**Screening crystals that contain fluorine for a target band gap**

Among 9 crystals that contain fluorine, one with a band gap of 4.2 eV ± 0.2 eV is sought. Each candidate is calculated in turn, using HSE06 in the unnamed plane-wave code. For each candidate the mean atomic mass is known in advance:

```
candidate                  mean atomic mass (u)
KF (rock salt)                             29.0
Li2BrF (P4/mmm)                            28.2
LiF (CsCl type)                            13.0
KMgF3 (cubic perovskite)                   24.1
TlCdF3 (cubic perovskite)                  74.8
TlF (Pbcm)                                111.7
NaF (zinc blende)                          21.0
SiF4 (I-43m)                               20.8
RbMnF3 (cubic perovskite)                  39.5
```

Among crystals that contain fluorine, a higher mean atomic mass mostly goes with a smaller band gap, according to earlier results. The search uses this. The first candidate is Li2BrF, with a band gap of 6.8 eV. Too high. Next is TlCdF3, with the higher mean atomic mass of 74.8 u, giving 5.4 eV. A candidate with a higher mean atomic mass should bring the value down. The next one is TlF, whose mean atomic mass is 111.7 u, and it gives 4.2 eV. This crystal matches the target of 4.2 eV. The search ends after three runs.